Finding the strain along [110] under uniaxial stress that gives Hf2Ta5C7 (I4/mmm) a chosen mean nearest-neighbour distance

For Hf2Ta5C7 (I4/mmm), I searched for the strain along [110] under uniaxial stress that gives a mean nearest-neighbour distance of 2.234 Å within 0.001 Å, using calculations with PBE in VASP. The settings available to me were 0, +1, +2 and +3 %, and no others.

For a starting point I chose 0 %. This gave 2.244 Å.

Since I had started at one end of the range and the result was too high, I could only move in one direction. I chose +1 % next, and it gave 2.240 Å.

I had moved in the right direction but was still short of the target, so my next run was at +2 %, further along. The result was 2.237 Å.

A linear estimate from the last two runs put the target at about +3.0 %. I could not use that value exactly, so I ran +3 % instead and obtained 2.234 Å.

The result is within the tolerance, which ended the search after four runs.